Our goal was a density of 3.801 g/cm³, within 0.006 g/cm³, for Al6Sb3As2P (P3m1). The question was which biaxial strain in the (0001) plane gave this, and we found out by calculation with PBEsol in the unnamed code. We could only run calculations at 0, +0.75, +1.5 and +2.25 %, so we limited the search to these settings.

We started at 0 % and got 3.847 g/cm³.
At this point the value was too high. We knew that stretching a crystal usually lowers its density, so we chose +1.5 % as the next setting, on the side that this pointed to. It gave 3.764 g/cm³.
We drew a straight line through the last two results. It crossed the target at about +0.83 %, so we ran the nearest available setting, +0.75 %, and got 3.805 g/cm³.
That result fell within the tolerance of the target, and we ended the search after three runs.